**Screening films that contain oxygen by ionisation energy**

The aim is to find, among 10 films that contain oxygen, one with an ionisation energy of 6.1 eV, within 0.2 eV. Candidates are calculated one by one with WC in Quantum ESPRESSO. The crystal structures were relaxed beforehand with PBEsol. Each candidate's band gap is already known from earlier calculations, as listed below.

| candidate | crystal structure | film | band gap (eV) |
|---|---|---|---|
| ZrTiO4(001) | P2/c | 10.2 Å | 2.32 |
| SnSiO4(010) | Cmmm | 12.9 Å | 1.50 |
| MgZnO2(11-20) | P3m1 | 9.8 Å | 2.07 |
| Sc2GaInO6(10-10) | P-3m1 | 11.7 Å | 2.01 |
| HfO2(001) | rutile | 11.2 Å | 3.52 |
| YPO4(100) | – | 10 Å, O at the surface | 5.02 |
| La2Zn2SbPO2(100) | – | 8 Å, P at the surface | 0.60 |
| SrHfO3(100) | I4/mcm | 11.4 Å | 3.97 |
| Y2Si2O7(110) | C2/m | 16.1 Å | 4.31 |
| LaZnSbO(100) | – | 8 Å, Sb at the surface | 0.51 |

Among films that contain oxygen, a larger band gap has mostly gone with a higher ionisation energy in earlier results. The choice follows this trend.

The first candidate is YPO4(100), with an ionisation energy of 7.3 eV. Above the target. SrHfO3(100) has a smaller band gap, 3.97 eV, and gives 6.1 eV. A match. Search finished after two runs.